Determination of the biaxial strain in the (001) plane at which LiAu3 (I4/mmm) attains a given density

Calculations with PBE in VASP 6.6.1 are used to determine the biaxial strain in the (001) plane at which the density of LiAu3 (I4/mmm) equals 14.56 g/cm³, within 0.01 g/cm³. The settings at which a calculation may be performed are restricted to 0, +0.75, +1.5 and +2.25 %.

The first run, at +0.75 %, gives 14.65 g/cm³. The next setting is fixed by the observation that stretching a crystal usually lowers its density. As the present value is too high, the run is made at +1.5 %. It gives 14.58 g/cm³.

The target has been approached but not reached. Continuing in the same direction, +2.25 % is chosen, and 14.53 g/cm³ is obtained. The target 14.56 g/cm³ lies between the results for the neighbouring settings +1.5 % and +2.25 %, but neither result falls within the tolerance. The closest is obtained with +1.5 %, namely 14.58 g/cm³. A straight line between the two results reaches the target at about +1.80 %.